### The biaxial strain in the plane normal to [001] that gives MnB (Pnma) a chosen pressure

At what biaxial strain in the plane normal to [001] does MnB (Pnma) have a pressure of −3.0 GPa, within 0.3 GPa? PBEsol runs in the unnamed plane-wave code are used to find out. Runs are possible only at -4.68, +0.56, +0.92 and +1.26 %.

Run one: +0.92 %, giving −3.5 GPa. Current value: too low. It is known that stretching a crystal lowers the pressure in it. Accordingly, −4.68 % comes next and gives 20.0 GPa. Results at −4.68 % and +0.92 % bracket the target. The next run is at +0.56 %, in between, giving −2.2 GPa. The search ends without a match. Between the neighbouring settings +0.56 % and +0.92 % the target of −3.0 GPa is crossed, yet both results miss the tolerance. +0.92 % comes closest, at −3.5 GPa. Linear interpolation puts the target near +0.78 %.

Listed here in chronological order are all the runs just described.

| strain (%) | pressure (GPa) |
|---|---|
| 0.92 | −3.5 |
| −4.68 | 20.0 |
| 0.56 | −2.2 |